Tuning the volume per atom of Mg2ZnO3 (P-3m1) by share of Mg replaced by Cd

This search varies the share of Mg replaced by Cd for Mg2ZnO3 (P-3m1). The target is a volume per atom of 9.440 Å³, give or take 0.100 Å³. The calculations use PBEsol in the unnamed plane-wave code. Calculations can be done for 0, 25, 50, 75 and 100 % and for no other setting.

The first run, at 100 %, gives 11.783 Å³. The first run at an extreme setting gave a value that was too high. This leaves settings on one side only. We therefore try 50 %. The result is 10.626 Å³.

Not far enough yet. Continuing in the same direction to 25 % gives 10.047 Å³. That step helped, but not enough. We go on to 0 %. There the value is 9.471 Å³. This is close enough to the target of 9.440 Å³. The search is complete.